Goal: a Poisson's ratio of 0.229 for BaAlGeH (P3m1), within 0.002, by tuning the pressure. Calculations: PBEsol in Quantum ESPRESSO 7.5. I can only run the calculations at 0, 2, 4 and 8 GPa.

Run 1 at 0 GPa: 0.190. My starting point was already at the end of the range, and the result there was too low. That leaves only one direction to go, so the next run was 2 GPa, which gave 0.203. Right direction, not far enough. Next is 8 GPa, further on, which gives 0.230. This one is within tolerance: 0.230 at 8 GPa, after three runs. Between the runs, an interpolation puts exactly 0.229 at about 7.78 GPa.